The question was at which biaxial strain in the (100) plane the density of YTaO4 (P2/c) reaches 7.518 g/cm³, within 0.010 g/cm³. I answered it with PET-MAD-S 1.6+D3(BJ) calculations in UPET 0.3.1. Only -1, -0.5, 0, +0.5 and +1 % are available as settings for these runs.

Starting at 0 %, the calculation gave 7.611 g/cm³. With the current value too high, and given that stretching a crystal usually lowers its density, the sensible next step was +0.5 %. It produced 7.564 g/cm³. Drawing a straight line through the last two results puts the target near +0.99 %, so I went to the closest setting, +1 %, and got 7.516 g/cm³. Since that falls inside the tolerance, no further runs were needed. In total it took three runs.